Setting the lattice parameter c of LaFeSi (P4/nmm) by adjusting the pressure

Using PBEsol in VASP 6.6.1, I searched for the pressure at which LaFeSi (P4/nmm) has a lattice parameter c of 6.84 Å, within 0.06 Å. The available runs are at 0, 5, 10 and 15 GPa, and computing at any other setting was not possible.

First try: 0 GPa, which gives 7.01 Å. Here the physics helps: pressure usually shortens the lattice parameters. With the current value too high, the search moves to 5 GPa, giving 6.73 Å. Since 0 GPa and 5 GPa are adjacent settings and their results straddle 6.84 Å without either landing within tolerance, there is nothing more to try. The nearest is 5 GPa, giving 6.73 Å. Drawing a straight line between the two gives about 3.0 GPa.